## Finding the pressure that gives AlCu2Ir (R3m) a target lattice parameter a

The question addressed here is what pressure gives AlCu2Ir (R3m) a lattice parameter a of 4.0876 Å, to within 0.0020 Å. Each step is a calculation with r2SCAN, carried out in VASP. The available settings are limited to 0, 2.5, 5 and 7.5 GPa.

The search begins at 0 GPa, which yields 4.1204 Å. The current value is too high, and pressure usually shortens the lattice parameters. The search therefore continued with 2.5 GPa, which produced 4.1041 Å.

A straight line through the last two runs reaches the target at about 5.0 GPa. The nearest available setting is 5 GPa, which gives 4.0887 Å. This meets the target within the tolerance, and the search finished after three runs.